One candidate at a time, the net spin moment per atom of 11 crystals that contain titanium is calculated with LDA in GPAW until one lies within 0.01 μB of 0.61 μB. The crystal structures had been relaxed with r2SCAN before these calculations. Listed below is the density of states near the Fermi level of every candidate, as obtained in earlier calculations.

<table>
<tr><th>candidate</th><th>DOS within 0.2 eV of the Fermi level (states/eV per atom)</th></tr>
<tr><td>TiTaO4 (I-4m2)</td><td>0.7</td></tr>
<tr><td>TiAl3Co3W (R-3m)</td><td>0.8</td></tr>
<tr><td>HfTiBr6 (Fm-3m)</td><td>0.7</td></tr>
<tr><td>TiAlAg2 (P4/mmm)</td><td>1.0</td></tr>
<tr><td>TiNbO4 (I-4m2)</td><td>0.7</td></tr>
<tr><td>TiAlCu2 (P4/mmm)</td><td>0.8</td></tr>
<tr><td>Cs2TiPCl (P-6m2)</td><td>0.6</td></tr>
<tr><td>TiMn2Ga5 (I4/mmm)</td><td>0.4</td></tr>
<tr><td>HfTiCl6 (Fm-3m)</td><td>0.7</td></tr>
<tr><td>Ti4CrN5 (I4/m)</td><td>0.5</td></tr>
<tr><td>HfTiF6 (Fm-3m)</td><td>0.7</td></tr>
</table>

Guiding the choice is a trend seen in earlier results for crystals that contain titanium, where a higher density of states near the Fermi level mostly goes with a smaller net spin moment per atom.

First in line is TiAlAg2, whose net spin moment per atom is 0.00 μB. Too low. Next comes TiMn2Ga5, whose density of states near the Fermi level is lower, at 0.4 states/eV per atom, and its result is 0.61 μB. That value lies close enough to 0.61 μB, and this crystal ends the search after two runs.